Searching among point defects in crystals that contain silicon for a given maximum gap near the Fermi level

Among 10 point defects in crystals that contain silicon, the search is for a crystal with a maximum gap near the Fermi level of 2.08 eV, within 0.07 eV, and the candidates are taken one by one and calculated with PBEsol using GPAW 26.7.0. The distance to the site's neighbours of each candidate, known from earlier calculations, is listed in the following table.

```
candidate	crystal structure	defect	mean distance to neighbours (Å)
Si3H	–	Sb-doped, sheet, cell of 32 atoms	2.555
Si9Ge5	R3m	Bi-doped, cell of 42 atoms	2.686
Si3Ge5	Cm	Sb-doped, cell of 32 atoms	2.635
SiS2	I-42d	Li-doped, cell of 24 atoms	2.521
TiSi2O6	C2	Nb-doped, cell of 36 atoms	1.892
SiGe3O8	Cmmm	In-doped, cell of 24 atoms	2.075
SiC	P6_3mc	3.12% Ga	2.014
SiSnC2	P3m1	Ge-doped, cell of 36 atoms	2.052
Si3N4	I-43d	Se-doped, cell of 28 atoms	2.246
Si2PbC3	P3m1	5.56% B	1.992
```

For point defects in crystals that contain silicon, earlier results indicate that a larger distance to the site's neighbours mostly comes with a smaller maximum gap near the Fermi level. This relation is used to direct the search.

The first candidate is Nb-doped TiSi2O6, and its maximum gap near the Fermi level is calculated to be 4.20 eV. The result is too high, so a candidate with a larger distance to the site's neighbours is needed, and Li-doped SiS2, at 2.521 Å, gives 1.27 eV. With the value too low, the next choice is Se-doped Si3N4, which has a smaller distance to the site's neighbours of 2.246 Å and gives 2.09 eV. This crystal thus meets the target of 2.08 eV, which concludes the search.